# Ba2ZrTiO6 (Pmm2): finding the pressure that gives the wanted lattice parameter b

Which pressure brings the lattice parameter b of Ba2ZrTiO6 (Pmm2) to 8.150 Å, give or take 0.008 Å? The calculations below, done with PBE in VASP 6.6.1, settle it. As for the grid, it covers 0, 3, 6, 9 and 12 GPa and nothing in between, since no other settings could be run.

A first run at 0 GPa yields 8.197 Å. So far the result is too high, and pressure usually shortens the lattice parameters. That points to 3 GPa, and running it gave 8.152 Å. Close enough: the result is within tolerance, and two runs were needed in total.